This part of the data set records a search for the biaxial strain in the (001) plane that brings the minimum direct gap of BaCaHfTiO6 (I-4) to 3.024 eV, to within 0.020 eV, using calculations with LDA in VASP 6.6.1. Runs can be carried out at -4.5, -3, -1.5 and 0 % and at no other settings.

The search begins at 0 %, where the result is 2.748 eV.

The search began at one end of the settings, where the result turned out too low. Only one direction was left open after that, and the following run, at -1.5 %, gave 2.888 eV.

A straight line through the last two runs reaches the target at about -3.0 %. The nearest available setting is -3 %, and the run there gives 3.027 eV.

With this the search was complete, since the result is within the tolerance.